Calculations with PBEsol in VASP were used to find at which biaxial strain in the (0001) plane the density of TaNb2CN2 (P-6m2) came to 9.61 g/cm³, within 0.04 g/cm³. No runs were possible at settings other than 0, +1.5, +3 and +4.5 %.

The first calculation was done at 0 % and gave 10.39 g/cm³. The value so far was too high. Since stretching a crystal usually lowers its density, the next run used +1.5 %, which gave 10.13 g/cm³. From the last two runs, a linear estimate placed the target near +4.5 %. The closest setting that could be used was +4.5 %, where the value was 9.64 g/cm³. This met the target within the tolerance. In all, three runs were made.